### Adjusting biaxial strain in the (10-10) plane to reach a target volume per atom for ThHg2 (P6_3/mmc)

Search over biaxial strain in the (10-10) plane for ThHg2 (P6_3/mmc): the volume per atom should come to 24.39 Å³ within 0.04 Å³. Calculations: PBEsol, the unnamed code. The available settings are -3.6, -2.4, -1.2 and 0 %, and no runs can be made at other values.

Starting at -1.2 %, the result is 24.62 Å³. The value so far is too high. Since stretching a crystal usually gives it more volume, the next setting is -3.6 %, which gives 24.14 Å³. From a linear estimate, the target lies at about -2.4 %. Running the nearest setting, -2.4 %: 24.39 Å³. This meets the target within the tolerance, and no further runs are needed.